Calculations with GFN1-xTB in tblite 0.8.0 were used to find the biaxial strain in the (001) plane that brought the density of BP (zinc blende) to 2.786 g/cm³, within 0.010 g/cm³. Only the settings -3, -1.5, 0, +1.5 and +3 % were available for runs.

A first calculation at 0 % gave 2.899 g/cm³. So far the result was too high. It is known that stretching a crystal usually lowers its density. On that basis +3 % was chosen next. It gave 2.782 g/cm³. The result lay within the tolerance, so the search stopped there.